The question was at which pressure the change in volume per atom of CuAg2Sn (P3m1) reaches −4.374 %, to within 0.300 %. I've tried to answer it with r2SCAN calculations in VASP. The calculations can only be run at 2, 4, 6 and 8 GPa.

To begin with I did a run at 8 GPa and got −7.576 %. The first run used a setting at one end of the range, and its result was too low. That leaves only the settings on one side, so I tried 4 GPa next, which gave −4.370 %. That falls within the tolerance, so no further runs were needed.